### Locating a prescribed maximum gap near the Fermi level within molybdenum-doped crystals

Target: a maximum gap near the Fermi level of 1.221 eV, within 0.100 eV. Candidates: 11 molybdenum-doped crystals. Method: PBEsol in GPAW, one candidate per run. Each candidate has a distance to the site's neighbours from earlier calculations. These are listed below.

```
candidate   crystal structure                             defect  mean distance to neighbours (Å)
K2NbBiO6                Fm-3m         Mo-doped, cell of 40 atoms                           1.9592
NaAsF6                    R-3         Mo-doped, cell of 32 atoms                           1.8809
YNbO4                    P2/c         Mo-doped, cell of 24 atoms                           1.8846
CsReO4               I4_1/amd         Mo-doped, cell of 24 atoms                           1.7630
NbCu3Se4                P-43m         Mo-doped, cell of 32 atoms                           2.4135
MgZnW2O8                   P2         Mo-doped, cell of 24 atoms                           1.9397
Ta2O5                    Pbam         Mo-doped, cell of 28 atoms                           1.8889
CdAs2O6                 P-31m         Mo-doped, cell of 27 atoms                           1.9461
TaCu2AgSe4              P-42m         Mo-doped, cell of 32 atoms                           2.4232
WSe2                        –  Mo-doped, sheet, cell of 36 atoms                           2.5200
WTe2                        –  Mo-doped, sheet, cell of 36 atoms                           2.7022
```

Earlier results for molybdenum-doped crystals show that those with a larger distance to the site's neighbours mostly have a smaller maximum gap near the Fermi level. This guides the choice of candidates. For Mo-doped NaAsF6, the first candidate, the maximum gap near the Fermi level is 4.030 eV. This is too high, so the next candidate has a larger distance to the site's neighbours: Mo-doped WTe2, with 2.7022 Å. It gives 1.193 eV. With this result inside the tolerance, the crystal is identified and the search is complete after two runs.